**Zn4Te3Se (R3m): the share of Te replaced by S that gives the wanted lattice parameter a**

For Zn4Te3Se (R3m), the share of Te replaced by S giving a lattice parameter a of 7.405 Å (within 0.040 Å) is determined by a series of PBE runs in SIESTA. No settings other than 0, 16.7, 50, 83.3 and 100 % were considered in the runs.

At 100 %, the first run yields 6.791 Å. The first run was made at the extreme setting and gave a value that is too low, so only settings on one side remain. The next run, at 83.3 %, gives 6.920 Å. Linear estimation from the last two results gives about 21 %. At 16.7 %, the nearest setting available, 7.392 Å is obtained. With this, the tolerance is satisfied. In total, three runs were made.